Among 11 crystals of space group Cm, I searched for a maximum zone-centre phonon frequency without LO shift of 754 cm⁻¹ within 10 cm⁻¹, running PET-OMAD-S+D3(BJ) in UPET 0.3.1 for one candidate at a time. The table lists the mean nearest-neighbour distance for each candidate, from previous calculations.

```
candidate    mean nearest-neighbour distance (Å)
Y2ScGaN4                                    2.17
W2MoTeS5                                    2.42
YSc5GaN7                                    2.18
Sc2AlInN4                                   2.14
WMo2Se4S2                                   2.45
Sc2Al3GaN6                                  2.04
Al4Ga2AsP5                                  2.35
Ga4In2AsP5                                  2.38
GaB4As2N3                                   1.59
Al2GaIn3Sb6                                 2.67
AlGa5N6                                     1.92
```

The choice is guided by earlier results for crystals of space group Cm, where a larger mean nearest-neighbour distance mostly came with a lower maximum zone-centre phonon frequency without LO shift.

The calculated maximum zone-centre phonon frequency without LO shift of W2MoTeS5, the first candidate, is 440 cm⁻¹. Since the value is too low, a smaller mean nearest-neighbour distance is needed. Sc2Al3GaN6, with 2.04 Å, gives 756 cm⁻¹. This crystal meets the target within the tolerance. Total: two runs.